Finding a target effective electron mass among crystals of space group P31m

Target: an effective electron mass of 0.06 mₑ, within 0.01 mₑ. Candidates: 8 crystals of space group P31m. Method: r2SCAN in VASP, one calculation at a time.

Earlier calculations give the minimum direct gap of each candidate:

| candidate | minimum direct gap (eV) |
|---|---|
| GeSn6C5 | 0.37 |
| ScIn5N6 | 0.99 |
| Mg5ZnTe6 | 2.81 |
| Al5GaN6 | 4.43 |
| Cs4Au6S5 | 2.60 |
| Si6GeC5 | 1.86 |
| Zn6TeS5 | 2.31 |
| Zn6Te5Se | 1.63 |

For crystals of space group P31m, a larger minimum direct gap mostly goes with a larger effective electron mass. We use this to pick the next candidate.

ScIn5N6 is calculated first. It gives 0.15 mₑ. The result is above the target. So the next pick is GeSn6C5, with a smaller minimum direct gap of 0.37 eV. It gives 0.06 mₑ. This crystal matches the target 0.06 mₑ. The search stops after two runs.